### Tuning the minimum direct gap of SrO (CsCl type) by pressure

The question is at which pressure the minimum direct gap of SrO (CsCl type) reaches 2.557 eV, to within 0.010 eV. We answer it by calculation with PBEsol in Quantum ESPRESSO 7.5. The calculations are limited to a fixed set of settings, namely 0, 5, 10, 15 and 20 GPa, and no values in between are available.

We begin at 0 GPa and obtain 2.760 eV. With the first run at one end of the range and its value too high, there is only one direction left to search. 5 GPa comes next and yields 2.711 eV.

Treating the last two runs as lying on a straight line, the target falls at about 20.7 GPa. At 20 GPa, the nearest available setting, we find 2.559 eV. This is within the tolerance, and the search is complete after three runs.